**Crystals that contain germanium: search for a crystal with the required density**

Among 11 crystals that contain germanium, a crystal with a density of 2.08 g/cm³ (tolerance 0.20 g/cm³) was sought. Each candidate was calculated in turn with MACE-MPA-0 in MACE.

For all candidates, the mean atomic mass was available beforehand, as listed below.

| candidate | structure | mean atomic mass (u) |
|---|---|---|
| Y4Pt4GeSn3 | P-43m | 130.39 |
| TiGe | zinc blende | 60.25 |
| Al2Ga2SiGeO10 | P1 | 28.38 |
| Sc2GeSnO7 | Cm | 35.75 |
| Nb2GeC | P6_3/mmc | 67.61 |
| Hf3Si2Ge2SnO16 | Pmm2 | 46.32 |
| CrWSi2Ge2 | Amm2 | 72.88 |
| Li2Ga2SiGe3O12 | P1 | 29.56 |
| TiSi2GeO8 | P3m1 | 25.39 |
| Cu2GeTe3 | Imm2 | 97.09 |
| Ni2Si3Ge | Pn-3m | 45.71 |

The choice was guided by earlier results for crystals that contain germanium, among which a higher mean atomic mass mostly went with a higher density.

The initial candidate, Nb2GeC, yielded a density of 7.79 g/cm³. To bring the value down, a lower mean atomic mass was needed. TiSi2GeO8, at 25.39 u, was calculated and returned 2.12 g/cm³. This crystal fulfilled the target, 2.08 g/cm³, and the search ended after two runs.